### Tuning the density of InPt5As (P4/mmm) by biaxial strain in the (100) plane

The question is at which biaxial strain in the (100) plane the density of InPt5As (P4/mmm) reaches 16.212 g/cm³, within 0.010 g/cm³. Calculations with MACE-MPA-0 in MACE 0.3.16 answer it. Runs are available only at the following settings: 0, +1, +2 and +3 %.

At 0 % the result is 16.506 g/cm³. The value so far is too high. It is known that stretching a crystal usually lowers its density. The next setting is chosen on the side this points to. That setting is +1 %. It gives 16.404 g/cm³.

A straight line through the two latest points reaches the target at roughly +2.9 %. The setting +3 % comes closest. The run there gives 16.218 g/cm³. This value counts as a match for the target of 16.212 g/cm³. The search ends here.